A search by effective electron mass among crystals of 5 elements

We search 14 crystals of 5 elements for an effective electron mass of 0.899 mₑ, within 0.030 mₑ. The calculations use r2SCAN in VASP. One candidate is done at a time. The table lists the band gap of each candidate. The values come from earlier calculations.

```
candidate              band gap (eV)
CsRb3Li2In2Cl12 (R3m)            4.0
Si3GeSeN4O (P1)                  4.2
Al3GaIn2SbAs5 (Cm)               1.0
BaCaZrHfO6 (I-4)                 4.4
ZrHfTiGeO8 (Pm)                  3.9
LiLaHfTiO6 (F-43m)               2.9
Zr3Si4SnS2O14 (Pm)               2.3
ZnAl3GaCdO8 (R3m)                3.5
MgZn2CdTe2Se2 (Cmm2)             1.4
Mg2ZnCd3Te2Se4 (Cm)              1.3
CsCdCO3F (P-6m2)                 2.1
Mg2Cd2Te2SeS (Pmm2)              1.6
BaCaScTaO6 (F-43m)               3.7
AlGa3InSb4As (Cm)                0.5
```

In crystals of 5 elements, the effective electron mass is mostly larger where the band gap is larger. Earlier results show this, and we use it to choose.

Mg2ZnCd3Te2Se4 is calculated first. It gives 0.143 mₑ. Too low. Next comes a crystal with a larger band gap, ZnAl3GaCdO8 (3.5 eV). Result: 0.322 mₑ. The last result is too low. So a crystal with a larger band gap is next: BaCaZrHfO6, with 4.4 eV. It gives 0.914 mₑ. This crystal matches the target 0.899 mₑ. The search stops after three runs.